Using VASP with PBEsol, we search for the pressure that brings the lattice parameter a of Zr2TiPb3O9 (Cmmm) to 5.725 Å within 0.006 Å. Calculations are available only at 0, 3, 6 and 12 GPa.

Starting from 12 GPa, the calculation gives 5.649 Å. 3 GPa is chosen next because the value is too low and pressure usually shortens the lattice parameters. This run gives 5.737 Å. Since the results at 3 GPa and 12 GPa bracket the target, we run at 6 GPa, between them, and obtain 5.705 Å. Neither 3 GPa nor 6 GPa, which are neighbours in the set of available settings, reaches the target of 5.725 Å within the tolerance, although their results lie on opposite sides of it. 3 GPa gives the closest value, 5.737 Å. A linear estimate places the target at roughly 4.1 GPa.